It is to be determined at which biaxial strain in its plane a film height of 4.92 Å ± 0.01 Å is obtained for GaTe (single layer). PET-MAD-S 1.6 calculations are run in UPET 0.3.1 for this. Only the settings -1, 0, +1 and +2 % can be used for the runs.

First, −1 % is tried. This gives 4.99 Å. Too high a value was returned by the first run, made at an extreme setting. This left settings on a single side, of which 0 % was taken next. It gave 4.96 Å. Linear estimation from the last two runs points to about +1.3 %, so +1 % is used as the nearest setting. This yields 4.92 Å. This result is accepted, as it falls within the tolerance of the target. The search required three runs.